For CsLuTi2O6 (Amm2), the pressure is varied until the band gap reaches 2.348 eV within 0.010 eV. Each run is a PBEsol calculation in VASP 6.6.1. No values are stored for settings other than 0, 1.5, 3, 4.5 and 6 GPa.

The search opens with a run at 0 GPa, which gives 2.416 eV. With the first run at an extreme setting and a result above the target, there is no room to go further out. The search continues with 1.5 GPa and obtains 2.352 eV. This is within the tolerance, so the search ends here.